Which of 9 zinc vacancies has a defect formation energy of 5.30 eV, within 0.10 eV? The defect formation energy is calculated with PET-OMat-S+D3(BJ) in UPET, one candidate at a time. Previously calculated outward shift of the neighbours per candidate:

```
candidate	crystal structure	defect	mean outward shift of neighbours (Å)
Li4Zn4As3P	P-43m	Zn vacancy, cell of 23 atoms	-0.03
MgZn3O4	P-43m	Zn vacancy, cell of 31 atoms	0.19
MgZn4Cd3O8	Cm	Zn vacancy (site 3 of 3), cell of 31 atoms	0.16
Mg2ZnCdO4	Cm	Zn vacancy, cell of 31 atoms	0.22
MgZnSe2	P3m1	Zn vacancy, cell of 35 atoms	-0.15
MgZnCdO3	P3m1	Zn vacancy, cell of 23 atoms	0.21
ZnSiN2	R3m	Zn vacancy, cell of 27 atoms	-0.05
MgZnCl4	P2/m	Zn vacancy, cell of 23 atoms	0.06
Mg2ZnO3	P-3m1	Zn vacancy, +3% biaxial strain in the (0001) plane, cell of 23 atoms	0.10
```

Guide for the search: among zinc vacancies, the outward shift of the neighbours and the defect formation energy have mostly risen together in earlier results, a larger outward shift of the neighbours going with a higher defect formation energy.

For the Zn vacancy in ZnSiN2, taken first, the calculated defect formation energy is 3.60 eV. Going to a larger outward shift of the neighbours because the value is too low: the Zn vacancy in MgZn4Cd3O8, outward shift of the neighbours 0.16 Å, result 5.67 eV. The last two results, joined by a straight line, meet the target at an outward shift of the neighbours of about 0.12 Å. Of the remaining crystals, the Zn vacancy in Mg2ZnO3 (0.10 Å) is closest. It gives 5.33 eV. This is the crystal sought (target 5.30 eV). Search stopped after three runs.